I used PBEsol in VASP to find which of 10 crystals of space group P4/mmm reaches a maximum zone-centre phonon frequency without LO shift of 430 cm⁻¹. The tolerance was 20 cm⁻¹, and each run covered one candidate.

I looked up the mean nearest-neighbour distance for each candidate in earlier calculations. The table below lists them.

```
candidate	mean nearest-neighbour distance (Å)
Mn2NiPt	2.601
Al6WMo	2.683
Al2CoRh	2.493
Ba2TaGaO6	2.142
BaNaTa2O6	2.173
LaSc	3.367
TiTaCN	2.168
BaNa2IN	2.713
RbLiAu2	2.894
AuPt	2.783
```

I went by a trend seen in earlier results for crystals of space group P4/mmm. Those with a larger mean nearest-neighbour distance mostly have a lower maximum zone-centre phonon frequency without LO shift.

The search began with Mn2NiPt. That gives 280 cm⁻¹.

That is too low. So the next candidate has a smaller mean nearest-neighbour distance: Al2CoRh, at 2.493 Å. It gives 424 cm⁻¹.

That matches the target of 430 cm⁻¹. The search ends with this crystal, after two runs.